# Which of the crystals of three elements reaches a given effective hole mass

Using PW91 in SIESTA, we work through 11 crystals of three elements, one at a time, in search of an effective hole mass of 0.45 mₑ within 0.09 mₑ. The crystal structures come from an earlier relaxation with PBEsol.

For each candidate, the minimum direct gap is already known from earlier calculations:

```
candidate	structure	minimum direct gap (eV)
Mg3AsN	Pnma	1.5
Li4BrCl3	P4/mmm	4.0
Sr3AsN	Pnma	0.7
Lu2ZnS4	spinel	0.5
Ca3AsN	Pnma	0.9
Zr3SnO8	R-3	3.5
Ti3SnO8	R-3	1.9
Mg4ZnO5	R-3m	3.5
ZrSO	P2_13	3.0
Mg4CdO5	I4/mmm	2.9
YNbO4	P-42_1m	2.6
```

Earlier results establish a rule that holds for crystals of three elements: the minimum direct gap and the effective hole mass mostly rise together. This rule steers the search.

The search starts at ZrSO, whose effective hole mass is 0.63 mₑ.

We continue with Mg4CdO5, whose minimum direct gap is smaller at 2.9 eV, because the last result is too high. This yields 0.65 mₑ.

The rule of thumb fails for Mg4CdO5, whose result moves away from the target. Other factors besides the minimum direct gap play a part. To bring the result down, we take a crystal with a smaller minimum direct gap, namely YNbO4 at 2.6 eV. Its result is 2.40 mₑ.

With YNbO4, the search moves away from the target instead of toward it, so the minimum direct gap is not the only factor. Since the result is too high, the next candidate has a smaller minimum direct gap. We choose Lu2ZnS4 (0.5 eV) and obtain 0.41 mₑ.

The value lies within the tolerance, so this is the crystal in question and no further candidates need checking.